Which biaxial strain in the (0001) plane gives Al4GaAs4P (R3m) an in-plane stress of 2.0 GPa, within 0.3 GPa? Calculations with PBE in the unnamed code will tell us. The runs available to us cover -2, -1, +1 and +2 %, and nothing in between.

Starting with -1 %, the result is -1.6 GPa. Here is the reasoning. The value is too low, and more stretching needs more tensile stress. Following that, we pick +2 % and get 2.9 GPa.

Put a straight line through the last two results and it crosses the target around +1.4 %. The closest setting on offer is +1 %, which gives 1.5 GPa. No available setting works. The target of 2.0 GPa lies between the results for +1 % and +2 %, two neighbouring settings, yet both miss the tolerance. Of the two, +1 % is closest with 1.5 GPa. Drawing a line between them, we would hit the target near +1.4 %.

Below is every run from the steps above, kept in the order they happened.

```
strain (%)	in-plane stress (GPa)
-1	-1.6
2	2.9
1	1.5
```